### Crystals that contain selenium: selection by minimum direct gap

The 12 crystals that contain selenium considered here are calculated one at a time with MGGAC in VASP, until one gives a minimum direct gap of 0.85 eV within 0.10 eV. The geometries were taken from an earlier relaxation with r2SCAN. Each candidate's mean atomic mass, known beforehand, is given in the table below.

| candidate | structure | mean atomic mass (u) |
|---|---|---|
| Al2Ag2SeS3 | C2 | 55.6 |
| Mg4BeSe5 | I-4 | 50.1 |
| Zn5Se4S | R3m | 67.5 |
| Mg2GeSnSe6 | R3 | 71.4 |
| Ge3Se4O2 | P1 | 62.9 |
| BeCd4Se5 | I-4 | 85.4 |
| Na2Al2SeS3 | C2 | 34.4 |
| MgCd2Se3 | P3m1 | 81.0 |
| Cd5Se4S | R3m | 91.0 |
| BeCd2Se3 | P3m1 | 78.5 |
| Pb3Te2Se | I4/mmm | 159.3 |
| Zn4BeSe5 | I-4 | 66.5 |

In earlier results for crystals that contain selenium, those with a higher mean atomic mass have mostly shown a smaller minimum direct gap. The search makes use of this.

1. Starting with Na2Al2SeS3, one obtains 4.88 eV.
2. The value lies above the target, so Pb3Te2Se, whose mean atomic mass of 159.3 u is higher, is calculated next, giving 0.92 eV.

As the value meets the target of 0.85 eV within the tolerance, the search ends with this crystal.